Calculations with VASP at the r2SCAN level are used to find the pressure at which Ba2TiSnO6 (Fm-3m) has a band gap of 3.653 eV ± 0.010 eV. The data set contains runs at 0, 3, 6 and 9 GPa and at no other settings.

The first run, at 0 GPa, gives 3.404 eV.

The search started at an end of the setting range. That run gave a value below the target, so the remaining candidates all lie on one side of it. 6 GPa is next and gives 3.578 eV.

The last two runs, joined by a straight line, give an estimate of 8.6 GPa. At 9 GPa, the nearest setting available, the result is 3.648 eV.

This is within the tolerance, and the search ends.